The task is to find the biaxial strain in the (0001) plane at which AlBO3 (R-3c) has a volume per atom of 7.8 Å³, give or take 0.1 Å³. We use PET-OMat-S in UPET and try one setting after another. Only -3, -1.5, 0, +1.5 and +3 % are available as settings for the runs, and any answer must be chosen from among them.

The first run is made at 0 % and gives a value of 8.1 Å³.

Since the result so far is too high and since stretching a crystal usually gives it more volume, the sensible next step is -3 %. Running it gives 7.8 Å³. The result lies within the tolerance, which means the search is finished. Reaching 7.8 Å³ took two runs.